Calculations with rSCAN in VASP, made for one candidate at a time, are to find which of 11 crystals of space group P4/mmm has a minimum direct gap of 0.9 eV, within 0.1 eV.

The table below lists the formation energy of each candidate, taken from calculations made earlier.

| candidate | formation energy (eV/atom) |
|---|---|
| YScN2 | -2.037 |
| YAlN2 | -1.256 |
| CaTi2PbO6 | -3.004 |
| Ca2ScNbO6 | -3.227 |
| CsPbBrCl2 | -1.683 |
| BaZrGa2O6 | -2.510 |
| ScNbPb2O6 | -2.483 |
| BaZrAl2O6 | -3.235 |
| Pb2TeS | -0.501 |
| HfTiPb2O6 | -2.710 |
| BaTi2PbO6 | -3.013 |

The choice of candidates rests on earlier results for crystals of space group P4/mmm: in these, a higher formation energy usually comes with a smaller minimum direct gap.

For CaTi2PbO6, the first candidate, the calculated minimum direct gap is 2.4 eV. The result is too high. The next candidate therefore has a higher formation energy: YAlN2, at -1.256 eV/atom, which gives 0.9 eV. With this result the search is complete after two runs, and this crystal is the one sought.